# Screening crystals of space group Pm-3m that contain boron for a given bulk modulus

We search 11 crystals of space group Pm-3m that contain boron for a bulk modulus of 154.95 GPa, within 3.00 GPa. Each candidate is calculated in turn with PET-OMAD-S in UPET 0.3.1. Earlier calculations provide the volume per atom for each candidate, as listed in the table.

| candidate | volume per atom (Å³) |
|---|---|
| Sc3TlB | 19.82 |
| BaB6 | 10.94 |
| Sc3InB | 19.92 |
| LaRh3B | 15.22 |
| Ti3PbB | 16.05 |
| YRh3B | 14.25 |
| Sc3PbB | 19.83 |
| Ti3AlB | 15.20 |
| SrB6 | 10.39 |
| CaB6 | 10.05 |
| MgNi3B | 11.15 |

The choice follows a trend seen in earlier results for crystals of space group Pm-3m that contain boron. Those with a larger volume per atom mostly have a lower bulk modulus.

The search begins with Ti3PbB, which gives a bulk modulus of 123.48 GPa.

The value falls short of the target. A smaller volume per atom is called for. MgNi3B has 11.15 Å³ and gives 156.01 GPa.

This crystal meets the target of 154.95 GPa. No more candidates need testing.